## Looking for the right Fermi velocity among crystals of space group F-43m

Among 10 crystals of space group F-43m, we calculate the Fermi velocity of one candidate at a time with revTPSS in VASP 6.6.1, looking for one within 0.20 ×10⁵ m/s of 3.08 ×10⁵ m/s. Before these calculations, the structures had been relaxed with PBEsol.

The table below gives the mean atomic mass, which is known for all candidates:

```
candidate  mean atomic mass (u)
MnInNiPd                   83.7
MnCoNiGe                   61.3
MnInNiAu                  106.4
CaLiAlHg                   68.6
MnNiPdGe                   73.2
AgAu2Sn                   155.1
MnInNiPt                  105.9
Cu2AgSn                    88.4
CaLiAlAg                   45.5
MnNiRhGe                   72.3
```

The choice is guided by a pattern seen earlier in crystals of space group F-43m. Those whose mean atomic mass is higher mostly have a higher Fermi velocity. Our first calculation, for MnNiRhGe, gives 3.66 ×10⁵ m/s. The value lies above the target. A crystal with a lower mean atomic mass should help, so MnCoNiGe (61.3 u) is next, giving 3.05 ×10⁵ m/s. That settles it: this crystal is the one we were after.